The aim is to find, among 14 crystals that contain nitrogen, one whose band gap is 6.65 eV to within 0.20 eV. Each candidate is calculated in turn with HSE06, using VASP. The geometries come from an earlier relaxation with LDA.

We already have the mean atomic mass for all candidates, as listed below.

```
candidate,structure,mean atomic mass (u)
LuInN2,P3m1,79.45
Sc2InN3,P3m1,41.13
TiSi5N8,I-4,21.45
BN,wurtzite,12.41
TaNbN2,Imm2,75.47
Si3Ge3N8,Pm,29.59
YInN2,P3m1,57.94
Y2Sc6AlInN10,P1,36.47
AlN,wurtzite,20.49
Li2TaSbN4,C2/m,46.58
Al3BN4,P-43m,18.47
AlIn3N4,Cm,53.43
YSc6InN8,Pm,36.59
Al2GaInN4,P3m1,36.82
```

Past results for crystals that contain nitrogen point the way: a higher mean atomic mass has mostly come with a smaller band gap, and the choice follows from that. Our first calculation is for Si3Ge3N8 and gives 5.01 eV. Below the target. BN has a lower mean atomic mass, 12.41 u, and gives 6.51 eV. That matches the target of 6.65 eV, and the search ends after two runs.